**Search over thickness of a film with (11-20) faces for a prescribed work function in HfSe (WC type)**

The aim is to find the thickness of a film with (11-20) faces at which the work function of HfSe (WC type) equals 4.43 eV to within 0.03 eV. Calculations were performed with LDA in GPAW. Atomic positions and cell parameters were taken from earlier relaxations with r2SCAN. Calculations are available only at 3.5, 5.2, 7 and 8.7 Å.

A first run was made at 7 Å. It gives 3.87 eV.

As the value is below the target and its dependence on the setting is not yet known, a further run was made at 3.5 Å, yielding 4.42 eV. The result agrees with the target of 4.43 eV within the tolerance, so no further runs were made.